What pressure gives Nb (bcc) the change in volume per atom we want?

At which pressure does the change in volume per atom of Nb (bcc) reach -7.56 %, give or take 0.30 %? Calculations with EAM in LAMMPS can answer that. Runs are possible at 5, 10, 15 and 20 GPa, and at no other settings.

To begin with, a run at 20 GPa gives -9.39 %. The opening run sat at one end of the range of settings, and its value was too low. With only one direction left to explore, we move to 10 GPa, which produces -5.34 %. The linear estimate from the last two runs is about 15.5 GPa. The nearest setting to that is 15 GPa, and the run there gives -7.50 %. That is within the tolerance, so the search ends here after three runs.

The following table gathers the runs from start to finish, in the order they were made.

```
pressure (GPa),change in volume (%)
20,-9.39
10,-5.34
15,-7.50
```